**Exercise: the thickness of a film with (100) faces that gives LiMnAsO4 (I-4) a chosen ionisation energy**

Find the thickness of a film with (100) faces at which LiMnAsO4 (I-4) has an ionisation energy of 6.045 eV, within 0.003 eV. The runs use PBE in VASP. The available settings are limited to 5, 7.5, 10 and 12.4 Å.

Start at 7.5 Å: the result is 6.019 eV. The value is below the target, but one point gives no direction. A second run at 5 Å gives 5.068 eV. That went the wrong way, so the next setting is 10 Å, across from the earlier runs. It yields 6.038 eV. Still short of the target in the right direction, we move further to 12.4 Å. It yields 6.046 eV. The result meets the target 6.045 eV within the tolerance, so no further run is needed.

All runs described above appear in the table below, in the sequence in which they were carried out.

```
thickness (Å)  ionisation energy (eV)
7.5                             6.019
5                               5.068
10                              6.038
12.4                            6.046
```